# Finding the share of Ge replaced by Sn that gives GeO2 (rutile) a chosen lattice parameter a

I tried to determine the share of Ge replaced by Sn at which GeO2 (rutile) reaches a lattice parameter a of 4.53 Å, allowing a deviation of 0.02 Å. All runs were done with PBEsol in the unnamed code. My calculations are limited to the settings 0, 25, 50, 75 and 100 %.

For a starting point I chose 75 %. This gave 4.69 Å.

Since the result was too high and a single run did not show the direction, I ran a second calculation at 50 %, which gave 4.61 Å.

I drew a straight line through my last two results, which crosses the target near 25 %. The nearest setting available was 25 %, giving 4.52 Å.

The result is within the tolerance, which ended the search after three runs.